For GaAlAs2 (P3m1), we look for the pressure that gives a volume per atom of 21.78 Å³ (within 0.10 Å³). Calculations with r2SCAN in VASP 6.6.1 will tell us. We can only run the calculation at a fixed set of settings. These are 0, 2, 4 and 8 GPa.

Our starting point is 0 GPa. There the value is 22.84 Å³. We are too high at the moment. Recall that pressure lowers the volume per atom. This points us to 2 GPa, which gives 22.27 Å³. From a straight line through the last two results, we expect the target near 3.7 GPa. The nearest setting on offer is 4 GPa. There we get 21.76 Å³. That meets the tolerance. No further runs are needed.

Here is the full list of runs. The order is the order of calculation.

| pressure (GPa) | volume per atom (Å³) |
|---|---|
| 0 | 22.84 |
| 2 | 22.27 |
| 4 | 21.76 |